Calculations with PET-OMAD-S, performed with UPET 0.3.1, are used to establish at which strain along [100] under uniaxial stress the volume per atom of CdAg2GeTe4 (I-42m) comes to 31.10 Å³ within 0.01 Å³. The settings open to calculation are restricted to -4.5, -3, -1.5 and 0 %.

The starting point is -1.5 %, for which 31.30 Å³ is found. Because the current result is too high and stretching a crystal usually gives it more volume, the search proceeds to -4.5 %. The value found there is 31.10 Å³. With this result the target of 31.10 Å³ is reached within the tolerance, and the search is ended.